Target: a band gap of 0.90 eV, within 0.05 eV, for Ge3Sn3N8 (Imm2). Setting varied: share of Ge replaced by Si. Method: PBEsol in CP2K 2026.2. Structures come from a prior relaxation with HSE06. No setting other than 0, 33.3, 66.7 and 100 % can be run.

The first run, at 0 %, gives 0.70 eV. The opening run, at an extreme setting, gave too low a value. That leaves settings on a single side. Next is 33.3 %, with a result of 0.89 eV. This matches the target within the tolerance. The search ends here, after two runs.